# Matching a target mean nearest-neighbour distance within crystals that contain aluminium

Among 15 crystals that contain aluminium, one with a mean nearest-neighbour distance of 2.08 Å is sought. The tolerance is 0.03 Å. Calculations use r2SCAN in VASP 6.6.1 and cover one candidate per run.

For each candidate, the mean atomic mass is already known. It is given below.

| candidate | structure | mean atomic mass (u) |
|---|---|---|
| AlGaIn2O6 | Cm | 42 |
| ZrAl | Cmcm | 59 |
| Al3Sb2P | I-4m2 | 59 |
| Ti2TaAl12Mo | P4/mmm | 44 |
| Zr2AlWN4 | Cm | 56 |
| AlIn3Sb4 | P-43m | 107 |
| AlBO3 | R-3c | 17 |
| Hf4Al3C6 | P6_3/mmc | 67 |
| Al4SeS3 | Pm | 35 |
| InAlN2 | P-6m2 | 42 |
| Al6NiRh2Ru3 | Cmmm | 61 |
| Ta4AlTe4Se4 | F-43m | 121 |
| Y2AlN3 | C2/m | 41 |
| AlGa2InSb3As | Cm | 90 |
| Al2InSbAs2 | I-4m2 | 73 |

Earlier results for crystals that contain aluminium show a trend. Those with a higher mean atomic mass mostly have a larger mean nearest-neighbour distance. This guides the choice of candidates.

The search starts with AlGa2InSb3As. The calculated mean nearest-neighbour distance is 2.59 Å. The last result is too high. A crystal with a lower mean atomic mass is next. This is Zr2AlWN4, with a mean atomic mass of 56 u. It gives 2.09 Å. The condition is fulfilled by this crystal. No further candidates are examined.